Band gap across crystals that contain selenium and the search for a target value

The task is to pick out, from 14 crystals that contain selenium, a crystal whose band gap is 1.743 eV within 0.070 eV. Each candidate is calculated in turn with PBE+D4, using CP2K 2026.2. The mean atomic mass of each candidate is already known and is listed below.

| candidate | mean atomic mass (u) |
|---|---|
| Sr2SeSO2 (Cc) | 53.0 |
| Li3PSeS3 (Cm) | 28.4 |
| CdSe (wurtzite) | 95.7 |
| Al2Se3 (R3) | 58.2 |
| GaInSe2 (R3m) | 85.6 |
| Cu2AuAsSe2S2 (Cmm2) | 77.6 |
| CdSe (rock salt) | 95.7 |
| Zn2Cd4Te4SeS (C2) | 100.2 |
| ZnCd5Se3S3 (P3m1) | 80.0 |
| Cu2AuAsSe3S (Cm) | 83.5 |
| Zn2TeSe (P-4m2) | 84.3 |
| Sb2Te2Se (R3m) | 115.5 |
| Li3PSe4 (I-42m) | 46.0 |
| Cd5Se2S3 (R3m) | 81.6 |

In earlier results for crystals that contain selenium, the ones with a higher mean atomic mass were mostly the ones whose band gap was smaller, and that guided the order of the search.

The first candidate was Al2Se3, with a band gap of 1.089 eV.

The result lies below the target. The next candidate was Li3PSeS3, with a lower mean atomic mass of 28.4 u, and it gave 2.409 eV.

A straight line through the last two results puts the target at a mean atomic mass of about 43.4 u. Of the candidates left, Li3PSe4 comes nearest, at 46.0 u, and it gave 1.744 eV.

Since that is close enough to 1.743 eV, this crystal is the one the search was meant to find, and the search ends after three runs.